The aim is to find which of 10 crystals with the rock-salt structure has a longitudinal speed of sound of 10.24 km/s, within 0.20 km/s. The longitudinal speed of sound is calculated for one candidate at a time with PBEsol in CP2K 2026.2. The candidates and their known mean atomic mass are as follows.

| candidate | mean atomic mass (u) |
|---|---|
| InN | 64.41 |
| YN | 51.46 |
| AlN | 20.49 |
| CoSe | 68.95 |
| GaN | 41.87 |
| GeTe | 100.11 |
| LaP | 84.94 |
| PbSe | 143.09 |
| TiN | 30.94 |
| ZrN | 52.62 |

The candidates are crystals with the rock-salt structure. For such crystals with the rock-salt structure, earlier results link a higher mean atomic mass with a lower longitudinal speed of sound in most cases. The choice relies on this link.

GaN is calculated first and gives 7.67 km/s. Below target. Next is AlN, chosen for its lower mean atomic mass (20.49 u), with the result 11.65 km/s. Joining the two most recent results by a straight line indicates a mean atomic mass of about 28.06 u. Among those left, TiN (30.94 u) lies nearest and gives 10.19 km/s. The value falls inside the tolerance. This is the crystal the search was for.